Screening crystals that contain barium by density of states near the Fermi level

To find a density of states near the Fermi level of 1.4 states/eV per atom, within 0.1 states/eV per atom, among 15 crystals that contain barium, we evaluate the candidates one at a time with r2SCAN in the unnamed plane-wave code. The table below collects the volume per atom of every candidate, taken from earlier calculations.

\begin{tabular}{lr}
\hline
candidate & volume per atom (Å³) \\
\hline
Ba2ZrRuO6 (P4/mmm) & 13.91 \\
Ba3Cu (Cmmm) & 54.27 \\
BaAlGe (P-6m2) & 28.48 \\
BaCa5 (C2/m) & 46.40 \\
BaNaNb2O6 (P4/mmm) & 13.09 \\
BaLaNi2O6 (P4/mmm) & 11.40 \\
Ba2NbRuO6 (P4/mmm) & 13.38 \\
Ba2CuS3 (P-6) & 34.71 \\
BaNaTa2O6 (P4/mmm) & 13.03 \\
Ba2CuSe3 (P-6) & 39.44 \\
Ba2TiRuO6 (P4/mmm) & 12.72 \\
Ba3N (P6\_3/mcm) & 46.03 \\
BaPtSb (P-6m2) & 29.84 \\
BaNaTi2O6 (P4/mmm) & 12.17 \\
BaMnO3 (cubic perovskite) & 11.98 \\
\hline
\end{tabular}

Among crystals that contain barium, a larger volume per atom mostly goes with a higher density of states near the Fermi level, as earlier results show. The search uses this to pick candidates.

First in line is BaNaTi2O6, with a calculated density of states near the Fermi level of 0.5 states/eV per atom.

Since the value is too low, the search moves to Ba3N, whose volume per atom is larger at 46.03 Å³. Its result is 0.7 states/eV per atom.

To raise the result, the next candidate is Ba3Cu, whose volume per atom of 54.27 Å³ is larger. It gives 1.4 states/eV per atom.

This crystal is the one the search looks for, so the search ends.